Determination of the biaxial strain in the (0001) plane at which CoNi2Si6 (P-3m1) attains a target density

The question addressed was at which biaxial strain in the (0001) plane the density of CoNi2Si6 (P-3m1) attains 5.04 g/cm³, within 0.02 g/cm³. It was answered by PBEsol calculations performed with VASP. For this search, computations are limited to the settings -4.5, -3, -1.5 and 0 %.

The starting point was 0 %, for which 5.00 g/cm³ was found. A value that is too low has been obtained up to this point. Since stretching a crystal usually lowers its density, the setting -1.5 % is selected next, and the result is 5.11 g/cm³. No setting reaches the target within the tolerance. The target of 5.04 g/cm³ lies between the results for the neighbouring settings -1.5 % and 0 %, but neither result is close enough. The closest is obtained with 0 %, at 5.00 g/cm³. A straight line between the two results reaches the target at about -0.5 %.